The task is to find, among 9 cadmium-doped crystals that contain nitrogen, a crystal whose substitution energy is 1.10 eV to within 0.20 eV. Each candidate is calculated separately using the unnamed plane-wave code with r2SCAN.

For each candidate, the distance to the site's neighbours from earlier calculations is listed below.

| candidate | crystal structure | defect | mean distance to neighbours (Å) |
|---|---|---|---|
| Al2GaN3 | P3m1 | Cd-doped, cell of 48 atoms | 2.1526 |
| PtN2 | Pa-3 | Cd-doped, cell of 48 atoms | 2.2068 |
| Sc3In2N5 | R-3m | Cd-doped, cell of 30 atoms | 2.3959 |
| Zn3N2 | Ia-3 | Cd-doped, cell of 40 atoms | 2.2793 |
| Ga4SbAs2N | Pmm2 | Cd-doped, cell of 32 atoms | 2.4353 |
| ZnH4SeN2 | P2_1 | Cd-doped, cell of 32 atoms | 2.3266 |
| WN | WC type | Cd-doped, cell of 36 atoms | 2.3447 |
| GaAl3N4 | Pm | Cd-doped, cell of 32 atoms | 2.1824 |
| Sc4In3N7 | C2/m | Cd-doped, cell of 28 atoms | 2.3852 |

For cadmium-doped crystals that contain nitrogen, the substitution energy is mostly lower where the distance to the site's neighbours is larger, according to earlier results. This guided my choice.

1. Starting with Cd-doped WN, I get 0.40 eV for the substitution energy.
2. Since the result is too low, I moved to Cd-doped ZnH4SeN2, whose distance to the site's neighbours is smaller at 2.3266 Å. The result is 0.39 eV.
3. The result for Cd-doped ZnH4SeN2 moved away from the target, against the rule of thumb, so the distance to the site's neighbours is not all that counts. I continue the search. Since the result is too low, I moved to Cd-doped Zn3N2, whose distance to the site's neighbours is smaller at 2.2793 Å. The result is 1.11 eV.

I therefore ended the search here, since this is the crystal I set out to find.